## Finding a crystal with a target formation energy among crystals of space group Pm

The aim was to find, among 15 crystals of space group Pm, a crystal whose formation energy is -0.5593 eV/atom to within 0.0200 eV/atom. Each candidate was calculated separately using PBE+D3(BJ) in Quantum ESPRESSO 7.5. For guidance, the table gives the known mean atomic mass of every candidate.

```
candidate      mean atomic mass (u)
Al3B5Sb8                      69.32
Bi4Te5Se                     155.29
Sb2AsPO8                      39.78
Al4Se3S                       47.11
Sn2Se3S                       84.40
AlGaIn2Se2S2                  68.55
LiInBi7SbTe14                145.53
Bi2Sb2Se3S3                   99.46
AlGa3In4Se4S4                 71.22
CuSnO2                        53.56
AlB7P2N6                      15.54
AlB7Sb2N6                     26.89
Bi4S4I3Cl                    115.03
Bi3SbTe3S3                   122.77
In8Te3Se3S2                  100.15
```

For crystals of space group Pm, previous results indicate that the mean atomic mass and the formation energy tend to rise together: where the mean atomic mass is higher, the formation energy is mostly higher as well. This informs the order of candidates.

1. For the first candidate, CuSnO2, the formation energy comes out as -0.8629 eV/atom.
2. Since the result is below the target, I chose a crystal with a higher mean atomic mass, namely Sn2Se3S (84.40 u), which gave -0.4037 eV/atom.
3. Draw a straight line through the last two points. It reaches the target at a mean atomic mass of roughly 73.95 u. AlGa3In4Se4S4, at 71.22 u, is the closest match left. It gives -0.5883 eV/atom.

After three runs, the search has not found a suitable crystal. The results and the guiding rule place the wanted mean atomic mass between 71.22 u and 84.40 u, yet no candidate left to try lies in that interval. The nearest value came from AlGa3In4Se4S4, with -0.5883 eV/atom.